For AuPdSn2 (P-31m), we searched for the pressure that brings the lattice parameter c to 5.554 Å, allowing a deviation of 0.004 Å, using PBEsol as implemented in VASP. Runs are available at 0, 2, 4 and 6 GPa and at no other settings.

Beginning at 0 GPa, we find 5.587 Å. The value so far is too high. Since pressure usually shortens the lattice parameters, the next run moved to 4 GPa, which gave 5.531 Å.

Following a straight line through the two most recent runs, we expect the target around 2.4 GPa. At 2 GPa, the nearest available setting, we obtain 5.557 Å. This meets the target of 5.554 Å within the tolerance, which concludes the search.